The aim was to find which of 9 films that contain strontium had an ionisation energy of 2.77 eV, within 0.10 eV. The ionisation energy was calculated for one candidate at a time with LDA in VASP.

The table below records the band gap of each candidate, taken from earlier calculations.

\begin{tabular}{lrrr}
\hline
candidate & crystal structure & film & band gap (eV) \\
\hline
Sr2HfTiO6(100) & I4/m & 5.5 Å & 3.59 \\
SrPb2S3(001) & – & 9 Å, Pb at the surface & 0.96 \\
SrHfN2(11-20) & R-3m & 8.2 Å & 0.36 \\
SrAgAs(11-20) & P6\_3/mmc & 4.4 Å & 0.59 \\
Sr2HfSnO6(100) & I4/m & 5.6 Å & 3.02 \\
SrO(110) & rock salt & 7.2 Å & 1.96 \\
SrCd2Sn3O9(0001) & – & 15 Å, Sr at the surface & 1.71 \\
SrLiSb(010) & Pnma & 9.5 Å & 1.02 \\
Sr3Ca2O5(010) & C2/m & 3.5 Å & 2.12 \\
\hline
\end{tabular}

The choice of candidates followed a trend seen in earlier results for films that contain strontium: where the band gap was larger, the ionisation energy was mostly higher as well. Candidate 1, SrAgAs(11-20), gave an ionisation energy of 4.04 eV. Above target, so the search moved to a smaller band gap: SrHfN2(11-20) (0.36 eV) gave 2.83 eV. With this result inside the tolerance, the crystal was identified and no further candidates were examined. The search used two runs.